Finding the share of O replaced by Se that gives SnO2 (rutile) the wanted gap between filled and empty levels

Target: a gap between filled and empty levels of 0.03 eV for SnO2 (rutile), within 0.05 eV, to be reached by adjusting the share of O replaced by Se. Runs use PBEsol in the unnamed code. The settings open to us are limited to 0, 3.12, 6.25 and 12.5 %.

At 6.25 % the result is 0.42 eV. The result lies above the target, so a second run at 3.12 % is needed to find the direction. It gives 0.44 eV.

Wrong direction. Going to the other side, to 12.5 %, gives 0.00 eV. Target reached within the tolerance after three runs, so no further runs are needed.